# Which of the crystals of space group P2_1 has the wanted maximum zone-centre phonon frequency without LO shift?

The goal is a maximum zone-centre phonon frequency without LO shift of 384 cm⁻¹, within 70 cm⁻¹. The candidates are 9 crystals of space group P2_1. We calculate them one after the other with MACE-MPA-0+D3(BJ), using MACE.

For each candidate, the bulk modulus is known from earlier work. Here are the values.

| candidate | bulk modulus (GPa) |
|---|---|
| YNbO4 | 132.7 |
| CoIrSi2 | 315.1 |
| Cd3S3O10 | 52.3 |
| YTaO4 | 156.9 |
| SnSiO4 | 28.8 |
| CaLiGeHO4 | 81.6 |
| CaLiSnHO4 | 73.0 |
| Cd3Te3O10 | 59.1 |
| NiRuSi2 | 240.5 |

For crystals of space group P2_1, earlier results show that a higher bulk modulus mostly goes with a lower maximum zone-centre phonon frequency without LO shift. We use this to pick the next candidate. The first candidate is Cd3Te3O10. The calculation gives 739 cm⁻¹. This is too high. So we pick a crystal with a higher bulk modulus: YNbO4, with 132.7 GPa. It gives 736 cm⁻¹. Too high. We move to a higher bulk modulus and choose YTaO4, whose bulk modulus is 156.9 GPa. The result is 777 cm⁻¹. The result for YTaO4 moved away from the target. This goes against the rule of thumb. So the bulk modulus is not all that counts. We continue the search. Since the value is too high, the next candidate is NiRuSi2, whose bulk modulus is higher (240.5 GPa). Result: 403 cm⁻¹. NiRuSi2 meets the target with 403 cm⁻¹. We needed four runs in total.